We searched 12 films that contain selenium for one with a minimum direct gap of 1.483 eV, within 0.060 eV, calculating the minimum direct gap of each candidate in turn with PBE in the unnamed code.

For each candidate, the mean nearest-neighbour distance was available from previous calculations. These values are listed here.

```
candidate	crystal structure	film	mean nearest-neighbour distance (Å)
CdHgSeS(11-20)	P3m1	4.3 Å	2.5143
Sn4PbTe4Se(110)	I4mm	9.6 Å	2.9811
Pb4TeSeS2(11-20)	R3m	11.0 Å	2.8033
Na2Nb2SeO5(10-11)	–	9 Å, Se at the surface	2.0432
LiInSe2(010)	Pna2_1	8.6 Å	2.5376
K2Au2GeSe4(010)	Fddd	14.0 Å	2.6308
Zn2Cd2Te3Se(11-20)	R3m	6.7 Å	2.6355
ZnCd2Se2S(100)	I-4m2	6.3 Å	2.4972
Zn2SeS(11-20)	P3m1	5.9 Å	2.3442
ZnCdTeSe(11-20)	R3m	19.7 Å	2.5608
ZnSe(11-20)	–	8 Å, Se at the surface	2.4213
ZnHg2SeS2(11-20)	P3m1	6.2 Å	2.4479
```

Among films that contain selenium, earlier results indicated that the minimum direct gap was mostly smaller where the mean nearest-neighbour distance was larger. The search was guided by this.

First, ZnCd2Se2S(100) was calculated, giving a minimum direct gap of 1.563 eV.

The result was above the target, and we moved to a larger mean nearest-neighbour distance with LiInSe2(010) (2.5376 Å), which gave 1.852 eV.

With LiInSe2(010), the result moved away from the target although the rule of thumb suggested otherwise, so the mean nearest-neighbour distance was not the only factor at work. The search continued. Because the last result was too high, Zn2Cd2Te3Se(11-20), with a larger mean nearest-neighbour distance of 2.6355 Å, was calculated next and gave 1.505 eV.

This was the crystal we had been looking for, and the search ended there.